Here it is shown how the pressure can be found at which the lattice parameter a of Al2BN3 (P3m1) equals 2.9268 Å to within 0.0020 Å. Each run is a calculation with PBEsol in GPAW. It should be kept in mind that runs are possible at 0, 2, 4, 6 and 8 GPa and at no other settings.

To begin with, a calculation is made at 0 GPa. It gives 2.9522 Å.
A value that is too high has been obtained. As pressure usually shortens the lattice parameters, the next run is made at 2 GPa. This run yields 2.9431 Å.
The next setting is found with a straight line through the last two runs, which meets the target at about 5.6 GPa. At 6 GPa, the nearest setting available, a value of 2.9257 Å is obtained.
The difference from the target, 2.9268 Å, is now within the tolerance, so the search can be ended.